To locate the pressure giving an effective hole mass of 1.262 mₑ (within 0.020 mₑ) for KCl (rock salt), a series of PBEsol calculations was run in Elk. The grid of settings comprised 0, 2, 4 and 8 GPa only.

A first calculation was made at 0 GPa and gave 1.563 mₑ.

A value that was too high came from the first run, which used an extreme setting. The remaining settings all lay on one side, so 2 GPa was taken next, with a result of 1.403 mₑ.

The straight line through the previous two runs crossed the target at about 3.8 GPa. At 4 GPa, the setting nearest to this, the value was 1.252 mₑ.

With this result inside the tolerance, the search ended.

For reference, the runs were collected in the table below, arranged in the sequence in which they were made.

| pressure (GPa) | hole mass (mₑ) |
|---|---|
| 0 | 1.563 |
| 2 | 1.403 |
| 4 | 1.252 |